Calculations with LDA in VASP are run on one candidate at a time to find which of 13 crystals of space group P-3m1 has a formation energy of -0.6857 eV/atom, within 0.0800 eV/atom. For each candidate, the volume per atom is already available from earlier calculations and is collected in the table that follows.

```json
[
  {"candidate": "ScInCu2O4", "volume per atom (Å³)": 12.747},
  {"candidate": "InAuSn2", "volume per atom (Å³)": 24.924},
  {"candidate": "LaYAl2O6", "volume per atom (Å³)": 12.223},
  {"candidate": "NiPd2Si6", "volume per atom (Å³)": 14.734},
  {"candidate": "In2TeSe", "volume per atom (Å³)": 30.907},
  {"candidate": "HfMoN2", "volume per atom (Å³)": 10.490},
  {"candidate": "NiIr2Si6", "volume per atom (Å³)": 14.410},
  {"candidate": "CoAgSb2", "volume per atom (Å³)": 18.968},
  {"candidate": "Ba2Bi2Se5", "volume per atom (Å³)": 30.351},
  {"candidate": "Al2TeSe", "volume per atom (Å³)": 26.886},
  {"candidate": "Al3Ni2", "volume per atom (Å³)": 13.154},
  {"candidate": "Ga2TeSe", "volume per atom (Å³)": 26.163},
  {"candidate": "LiAuSn2", "volume per atom (Å³)": 21.078}
]
```

Since earlier results for crystals of space group P-3m1 show that those with a larger volume per atom mostly also have a higher formation energy, the volume per atom served as a guide in choosing the next candidate. The search begins with In2TeSe, and the calculation gives -0.3582 eV/atom. To bring the value down, the search turns to Al2TeSe, which has a smaller volume per atom of 26.886 Å³. Its result is -0.4708 eV/atom. A linear estimate from the last two results suggests a volume per atom of about 19.212 Å³. Among the crystals not yet calculated, CoAgSb2 is the closest, at 18.968 Å³, and its result is -0.0930 eV/atom. With CoAgSb2, the result moved the wrong way despite the rule of thumb, so other factors besides the volume per atom play a part. The search is continued. Being above the target, this calls for a smaller volume per atom. The next candidate is therefore NiIr2Si6, whose volume per atom of 14.410 Å³ leads to -0.5247 eV/atom. A straight line through the last two results puts the target at a volume per atom of about 12.710 Å³. Of the candidates left, ScInCu2O4 comes closest, with 12.747 Å³, and gives -2.0354 eV/atom. To bring the value up, the search turns to Al3Ni2, which has a larger volume per atom of 13.154 Å³. Its result is -0.6652 eV/atom. This crystal is the one that was looked for, and the search stopped here.